Question: which of the 13 crystals that contain selenium has a maximum zone-centre phonon frequency without LO shift of 315.43 cm⁻¹, within 10.00 cm⁻¹? I calculate the maximum zone-centre phonon frequency without LO shift with SevenNet-0+D3(BJ) in SevenNet 0.13.0, one candidate at a time. I already have the mean atomic mass for each of them:

| candidate | structure | mean atomic mass (u) |
|---|---|---|
| P2Se3 | P2_1/c | 59.8 |
| Sb4Te5Se | Cm | 120.4 |
| Hg5SeS4 | Imm2 | 121.0 |
| GeSn2Se6 | C2/m | 87.1 |
| Ga4SeS3 | Cm | 56.8 |
| WTeSe | P-3m1 | 130.1 |
| Al4Se3S | P3m1 | 47.1 |
| GaInSeS | P-6m2 | 73.9 |
| Ga6In2Se5S3 | P3m1 | 71.2 |
| Al4Te2SeS | P3m1 | 59.3 |
| Ga4TeSeS2 | R3m | 68.7 |
| Al2GaInSe6 | R3 | 71.2 |
| Mg4TeSeS2 | P3m1 | 46.0 |

For crystals that contain selenium, earlier results suggest that the maximum zone-centre phonon frequency without LO shift is mostly lower where the mean atomic mass is higher. I pick candidates on that basis.

Run 1 is GeSn2Se6, giving 209.33 cm⁻¹. Too low. I switch to a lower mean atomic mass, choosing Ga4SeS3 at 56.8 u: 323.73 cm⁻¹. This is the crystal I was looking for, and the search ends after two runs.